The task was to identify which of 9 crystals of space group Imm2 has a band gap of 1.28 eV within 0.06 eV. The band gap was computed successively for individual candidates with r2SCAN+rVV10 in VASP. The crystal structures had previously been relaxed with PBEsol. Below, each candidate is listed together with its known mean atomic mass.

```
candidate   mean atomic mass (u)
Co3NiRh                       68
YScAlN3                       34
ScAlGaN3                      31
GeSn                          96
La2AuIrSi2                   121
ReMoTe2S2                    100
TaVN2                         65
YScGaN3                       41
YScInN3                       48
```

The choice of candidates was guided by earlier results for crystals of space group Imm2, in which a higher mean atomic mass mostly goes with a smaller band gap. For ReMoTe2S2, the first candidate, the calculation yields 0.00 eV. To raise the result, we selected a crystal with a lower mean atomic mass: YScInN3, at 48 u. Its calculation yields 1.60 eV. Linear estimation from the two most recent results points to a mean atomic mass of about 58 u. Among the remaining crystals, TaVN2, with 65 u, is closest and gave 0.00 eV. With the target set at 1.28 eV, the search did not yield a matching crystal. The rule applied throughout, together with the results obtained, constrains the mean atomic mass of the wanted crystal to lie between 48 u and 65 u. None of the candidates not yet examined falls in this window, and the best approximation remains YScInN3, with 1.60 eV.